**Finding the right pressure for a target mean nearest-neighbour distance in YbWSnO6 (P4mm)**

For YbWSnO6 (P4mm), I searched for the pressure that sets its mean nearest-neighbour distance to 1.9742 Å, within 0.0020 Å, using PBEsol in VASP. The settings available to me were limited to 0, 3, 6 and 9 GPa.

I began with 0 GPa, which gives 1.9793 Å. So far the value was too high. It is well established that pressure usually brings the atoms closer together, so the next setting to try was 6 GPa, and it gave 1.9629 Å.

The linear estimate from the last two runs is about 1.9 GPa. The nearest setting I can use is 3 GPa, which gives 1.9708 Å. Here the search comes up empty. The results for 0 GPa and 3 GPa, two neighbouring settings, lie on either side of the target of 1.9742 Å, but both fall outside the tolerance. 3 GPa is the closer, giving 1.9708 Å, and a straight line between the two reaches the target near 1.8 GPa.